The question is which strain along [110] under uniaxial stress gives Ge (diamond) a volume per atom of 22.54 Å³, within a tolerance of 0.02 Å³. Each step is a calculation with PBEsol, carried out in GPAW. Runs are available at -3.6, -2.4, -1.2 and 0 % and at no other settings.

The first run, at -1.2 %, gives 22.84 Å³. It is known that stretching a crystal usually gives it more volume. Since the value found so far is too high, the search shifts accordingly to -3.6 %, where the result is 22.53 Å³. With that, the target of 22.54 Å³ is met within the tolerance, and two runs turned out to be enough.